# Searching among crystals that contain antimony for a crystal with a chosen mean nearest-neighbour distance

Target for this search: a mean nearest-neighbour distance of 2.683 Å, within 0.040 Å, among 16 crystals that contain antimony. Candidates are calculated in turn with PBEsol in VASP. Known values of mean atomic mass for the candidates are collected below.

| candidate | structure | mean atomic mass (u) |
|---|---|---|
| Al4Ga2Sb5N | P3m1 | 73 |
| NiCu2Ag3Sb2 | Amm2 | 94 |
| Zr2AlRh4Sb | R-3m | 93 |
| Fe3SbO6 | R3 | 39 |
| BaCaPd4Sb4 | I4/mmm | 109 |
| AlIn4Sb5 | Imm2 | 110 |
| Ga3SbAs3P | Pm | 73 |
| AlIn2Sb3 | P-3m1 | 104 |
| Cs2NaSbCl6 | P4/mmm | 62 |
| BiSb | P4/mmm | 165 |
| Al4SbAs3 | P-43m | 57 |
| GaSb | CsCl type | 96 |
| Al4B4Sb2As5P | P1 | 50 |
| Al4BSb3As2 | Cm | 63 |
| Ga2SbAs | C2/m | 84 |
| AlGa2InSbAs3 | Cm | 78 |

Among crystals that contain antimony, a higher mean atomic mass has mostly gone with a larger mean nearest-neighbour distance in earlier results, and the choice here follows this.

Starting with Al4B4Sb2As5P, the calculation gives 2.188 Å.

The value lies below the target. A candidate with a higher mean atomic mass is needed. GaSb, at 96 u, gives 3.066 Å.

Joining the last two results by a straight line gives a mean atomic mass of about 76 u. AlGa2InSbAs3, with 78 u, is nearest among those left and yields 2.503 Å.

Next, Ga2SbAs is chosen, since its mean atomic mass of 84 u lies nearest to the 84 u given by a straight line through the last two results. It gives 2.503 Å.

Too low. Next is NiCu2Ag3Sb2, whose mean atomic mass of 94 u is higher, with a result of 2.695 Å.

This crystal is the one that was looked for, and the search ends here.